For Ru (hcp), we search for the pressure that gives a lattice parameter a of 2.6966 Å, within 0.0006 Å. Each run uses EAM in LAMMPS. We pick the answer from 0, 2, 4, 6 and 8 GPa, because those are the only settings we can run.

We start at 0 GPa and get 2.7046 Å.

So far the result is too high. We know that pressure usually shortens the lattice parameters, so the next run uses 4 GPa and gives 2.6968 Å. This lies within the tolerance, so the search stops here after two runs.